We looked for the pressure that brings the linear thermal expansion coefficient at 300 K of Ge (P6_3/mmc) to 4.1 ×10⁻⁶/K (tolerance 0.1 ×10⁻⁶/K), calculating with PBEsol in VASP. The settings open to us are limited to 0, 1.5, 3 and 6 GPa.

At 0 GPa the result is 5.8 ×10⁻⁶/K. Starting from an extreme setting gave a value above the target. That leaves only the settings on one side, and 3 GPa comes next, at 4.1 ×10⁻⁶/K. That falls within the tolerance, which ends the search after two runs.